### Li4GeO4 (Cmcm): setting the density through the choice of share of O replaced by S

To find the share of O replaced by S at which Li4GeO4 (Cmcm) has a density of 2.65 g/cm³ (within 0.03 g/cm³), I ran a series of SevenNet-0+D3(BJ) calculations in SevenNet 0.13.0. Calculations can only be run at the following settings: 0, 12.5, 50 and 75 %.

At 0 %, the calculation gives 3.17 g/cm³. With the first run at the end of the available range giving a value that is too high, all remaining settings lie on one side of it. Of these, 50 % is tried next and gives 2.63 g/cm³. This meets the target within the tolerance. The search is complete after two runs.